This search uses Stillinger-Weber in LAMMPS 22 Jul 2025 to find the shear strain between [0001] and [11-20] at which CdTe (wurtzite) reaches a mean nearest-neighbour distance of 2.8062 Å within 0.0009 Å. Runs were not possible at arbitrary settings. We could use 0, +1.5, +3 and +4.5 % and no others.

A first run at 0 % returns 2.8172 Å.
With the starting setting at one extreme and its result too high, the remaining options all lay in one direction. Following that direction, +1.5 % was run next and gave 2.8125 Å.
From a linear estimate based on the last two runs, about +3.5 % should reach the target. The closest setting available is +3 %, giving 2.8080 Å.
We are closer but not there yet. Continuing in the same direction to +4.5 %, we find 2.8036 Å.
The search ends without a setting that meets the target. The target of 2.8062 Å lies between the results for +3 % and +4.5 %, which are neighbouring settings, but neither result is within the tolerance. The closer of the two is +3 %, with 2.8080 Å. A straight line between the two results reaches the target at about +3.6 %.

Here are the same runs again as a table, in the order in which they were made.

| strain (%) | mean nearest-neighbour distance (Å) |
|---|---|
| 0 | 2.8172 |
| 1.5 | 2.8125 |
| 3 | 2.8080 |
| 4.5 | 2.8036 |